Among 9 crystals that contain magnesium, I looked for one with a maximum zone-centre phonon frequency without LO shift of 670.68 cm⁻¹ within 20.00 cm⁻¹, calculating the maximum zone-centre phonon frequency without LO shift with PBE in the unnamed plane-wave code for one candidate at a time.

Earlier calculations provide the mean nearest-neighbour distance for each of the candidates. These values are collected in the table below.

```
candidate           mean nearest-neighbour distance (Å)
MgZn2Cd3O6 (P3m1)                                  2.04
MgAg2SiS4 (Pmn2_1)                                 2.28
Mg2Zn2TeSe3 (P3m1)                                 2.56
Mg2ZrHfO6 (P4/mmm)                                 2.21
Ba4MgCdSn2 (R-3m)                                  3.66
MgZn2Ge3O6 (P3m1)                                  2.00
Mg6TeSe5 (P3m1)                                    2.61
Mg3ZnIn2 (P-62m)                                   3.02
MgSeO4 (Cmcm)                                      1.72
```

Earlier results for crystals that contain magnesium show that those with a larger mean nearest-neighbour distance mostly have a lower maximum zone-centre phonon frequency without LO shift. I used this trend to guide the choice of candidates.

1. I started the search with Mg2Zn2TeSe3, whose maximum zone-centre phonon frequency without LO shift came out as 317.14 cm⁻¹.
2. The value falls short of the target. I therefore chose a candidate with a smaller mean nearest-neighbour distance, namely MgSeO4 (1.72 Å), and obtained 916.59 cm⁻¹.
3. A linear estimate from the last two results places the target near a mean nearest-neighbour distance of 2.06 Å. The nearest remaining candidate is MgZn2Cd3O6, with 2.04 Å, which gave 573.66 cm⁻¹.
4. A straight line through the last two results puts the target at a mean nearest-neighbour distance of about 1.95 Å. Of the remaining candidates, MgZn2Ge3O6 comes closest, at 2.00 Å, and it gave 660.56 cm⁻¹.

This crystal is therefore the one I was looking for.